The aim is the biaxial strain in the (001) plane at which ZnCdTe2 (Pmn2_1) has a volume per atom of 33.4 Å³, within 0.1 Å³. Runs with PBE in VASP 6.6.1 are used to find it. Runs are available only at -1, 0, +1 and +2 %.

Starting at 0 % gives a value of 32.7 Å³. So far the value was too low. The next setting, +2 %, lies on the side indicated by the fact that stretching a crystal usually gives it more volume. Its result was 33.7 Å³.

By a straight line through the two latest values, the target lies at about +1.4 %. At +1 %, the nearest setting, the result is 33.2 Å³. Between the adjacent settings +1 % and +2 %, the result passes the target of 33.4 Å³. Both values miss the tolerance. The best available is +1 %, giving 33.2 Å³. Interpolating linearly, the target would be reached at about +1.4 %.